The goal is a mean nearest-neighbour distance of 2.03 Å, within 0.01 Å, and the candidates are 10 crystals of space group P3m1 that contain nitrogen. Calculations with PET-OMAD-S in UPET are done for one candidate at a time. The known mean atomic mass of all candidates is listed below.

| candidate | mean atomic mass (u) |
|---|---|
| Al2Ga4PN5 | 36 |
| Zr2HfCN2 | 67 |
| ScIn3N4 | 56 |
| YGaBN3 | 35 |
| GaIn3AsN3 | 66 |
| Sc2InN3 | 41 |
| LuInN2 | 79 |
| TiNbCN | 42 |
| B8Sb3As4N | 48 |
| Ga3In2BN6 | 44 |

In earlier results for crystals of space group P3m1 that contain nitrogen, the mean atomic mass and the mean nearest-neighbour distance mostly rise together, so that a higher mean atomic mass tends to mean a larger mean nearest-neighbour distance. The candidates are picked with this in mind. The search begins with YGaBN3. Its mean nearest-neighbour distance is 1.81 Å. Since the value is too low, the next choice is ScIn3N4, with a higher mean atomic mass of 56 u. The result is 2.13 Å. A straight line through the last two results puts the target at a mean atomic mass of about 49 u. Of the candidates left, B8Sb3As4N comes nearest, at 48 u, and it gives 2.03 Å. The result lies within the tolerance, which makes this the crystal the search set out to find.